### Tuning the mean nearest-neighbour distance of HfTiSi4 (Amm2) through the biaxial strain in the (001) plane

For HfTiSi4 (Amm2), the biaxial strain in the (001) plane is varied until the mean nearest-neighbour distance reaches 2.5163 Å within 0.0060 Å. Each run is a PET-OMat-S calculation in UPET 0.3.1. No values are stored for settings other than -3, -1.5, 0, +1.5 and +3 %.

Starting at +3 % gives a value of 2.5966 Å. It is known that stretching a crystal usually moves its atoms apart. With the current value too high, the next setting is 0 %, and it gives 2.5411 Å. Following a straight line through the last two points, the target should be reached near -1.3 %. At -1.5 %, the closest available setting, the result is 2.5130 Å. With the target of 2.5163 Å met within the tolerance, the search ends.